Finding the biaxial strain in the (10-10) plane that gives KIO3 (R3m) a chosen minimum direct gap

For KIO3 (R3m), we search for the biaxial strain in the (10-10) plane that brings the minimum direct gap to 2.663 eV, accepting any result within 0.009 eV. All runs use HSEsol in VASP. Before these calculations, all structures were relaxed with a different method, PBEsol. Runs are available at -0.8, 0, +0.8 and +1.6 % and at no other settings.

The first run, at 0 %, gives 2.604 eV. The result is lower than wanted. Which way to move is not yet known from one run, so the next calculation is at +1.6 %. It gives 2.726 eV.

Fitting a straight line through the last two runs, we expect the target near +0.77 %. The closest setting available is +0.8 %, and there the result is 2.661 eV. This is within the tolerance, so the search is complete.